To identify which of 13 crystals of space group P-3m1 has a formation energy of −2.2822 eV/atom within 0.1000 eV/atom, we calculate the candidates one at a time with PBEsol in VASP. For each candidate, the mean nearest-neighbour distance is known from earlier calculations and appears in the table below.

```
candidate,mean nearest-neighbour distance (Å)
Al3Te2S,2.74
LiIrS2,2.44
Ga3Ni2Ru,2.49
AlIn2SbP2,2.70
Bi2SbSe3,2.99
AlIn2F9,1.92
Mg2SnO3,2.19
ScAlCu2O4,1.88
AlNi4As3,2.39
ZnAg2SnO4,2.07
Sr3Sc2HfO9,2.20
Ce2ZrO6,2.24
SrCu2As2,2.52
```

We rely on earlier results for crystals of space group P-3m1, in which a larger mean nearest-neighbour distance mostly accompanies a higher formation energy, to select among the candidates.

1. The first candidate, ZnAg2SnO4, gives −0.8023 eV/atom.
2. Since the result is too high, the next candidate has a smaller mean nearest-neighbour distance. For ScAlCu2O4 (1.88 Å), we obtain −2.2298 eV/atom.

This crystal is the one sought, and the search ends.